Which of these 12 crystals of space group P312 has a formation energy of -1.965 eV/atom, within 0.070 eV/atom? We calculate the formation energy one candidate at a time with r2SCAN in VASP. For each candidate, the mean nearest-neighbour distance is known from calculations done before. The values are:

| candidate | mean nearest-neighbour distance (Å) |
|---|---|
| SrGeTeO6 | 1.980 |
| SrGeTeS6 | 2.465 |
| GaBiTeO6 | 1.986 |
| MoSnPbO6 | 2.011 |
| NbPbAsO6 | 1.943 |
| PbSbAsO6 | 1.947 |
| CdMoSnO6 | 1.989 |
| Ti6VW3Si6 | 2.536 |
| SrGeTeSe6 | 2.609 |
| HgSbAsO6 | 1.925 |
| SrBiAsS6 | 2.470 |
| HfCdMoO6 | 1.984 |

We lean on earlier results for crystals of space group P312, in which a larger mean nearest-neighbour distance mostly goes together with a higher formation energy.

The search opens with SrGeTeS6. Its formation energy is -0.466 eV/atom.

The result is above the target, so the next pick has a smaller mean nearest-neighbour distance. That is NbPbAsO6, with 1.943 Å, and it gives -1.931 eV/atom.

This crystal meets the target of -1.965 eV/atom, which completes the search.